At what pressure does the band gap of Pb5Te4S (I4/mmm) reach 0.20 eV, within 0.01 eV? Calculations with PBEsol in SIESTA answer this. The settings that can be computed are 0, 1.5, 3 and 4.5 GPa.

The search starts at 1.5 GPa. The result there is 0.30 eV. This is too high. One run does not show which way to go, so a second run is made at 4.5 GPa. It gives 0.16 eV.

A linear estimate from the last two runs puts the target near 3.6 GPa. The run is made at 3 GPa, the closest available setting. The result is 0.23 eV. The results for 3 GPa and 4.5 GPa lie on either side of 0.20 eV. These two settings are neighbours, so nothing lies between them. Neither is close enough. 3 GPa comes closest, with 0.23 eV. Interpolating in a straight line gives about 3.6 GPa.